Which strain along [110] under uniaxial stress gives Si (diamond) a transverse strain of -0.527 %, to within 0.050 %? This is determined by calculations with LDA in CP2K. No settings other than -2.4, -1.2, +1.2 and +2.4 % can be run.

Run 1, at -1.2 %: 0.252 %.

The search moves to +2.4 %, because the value is too high and a crystal that is stretched in one direction usually shrinks across it. At +2.4 % the result is -0.513 %.

This is within the tolerance, and the search ends after two runs.